The task is to find the biaxial strain in the (111) plane at which Ru (fcc) has a strain normal to the plane of -0.257 %. A deviation of 0.050 % is allowed. Each run is a calculation with rSCAN, done in VASP 6.6.1. The allowed settings are -1, -0.5, +0.5 and +1 %. We cannot run a calculation at any other setting.

First, a run at -1 %. This gives 0.544 %. The value so far is too high. We know that a crystal that is stretched in a plane usually gets thinner across it. So the next setting is -0.5 %, on the side this points to. It gives 0.271 %. A linear estimate from the last two runs gives about +0.47 %. The nearest available setting is +0.5 %. There we get -0.268 %. This value is close enough to the target of -0.257 %. The search stops here.